Finding a given band gap within crystals that contain indium

Which of 10 crystals that contain indium has a band gap of 0.63 eV, within 0.06 eV? The band gap is calculated with PBE in SIESTA, one candidate at a time.

From earlier calculations, the candidates have the following volumes per atom:

```
candidate          structure  volume per atom (Å³)
MgInTe2I                P2/m                  34.2
ZnIn2SnO4              P-3m1                  16.8
In2Sn           antifluorite                  32.4
Cs2LiInI6             P4/mmm                  42.7
ScGa2InO6               P3m1                  12.1
YSc2InN4                Cccm                  12.8
Al3Ga2In3As6P2            Pm                  25.4
Li3In2                  R-3m                  19.4
ScAl2InN4               P3m1                  13.0
InTlS2                  R-3m                  25.3
```

Within crystals that contain indium, earlier results indicate that the band gap is mostly smaller where the volume per atom is larger. This guides which candidate comes next.

First calculated is YSc2InN4: 0.74 eV. Above the target. Next is ScAl2InN4, whose volume per atom is larger at 13.0 Å³, giving 1.55 eV. Against the rule of thumb, ScAl2InN4 lands further from the target. The volume per atom alone does not decide the outcome, and the search continues. Since the result lies above the target, Al3Ga2In3As6P2 comes next, with a larger volume per atom of 25.4 Å³. Its value is 0.59 eV. The search ends here. This crystal meets the target of 0.63 eV.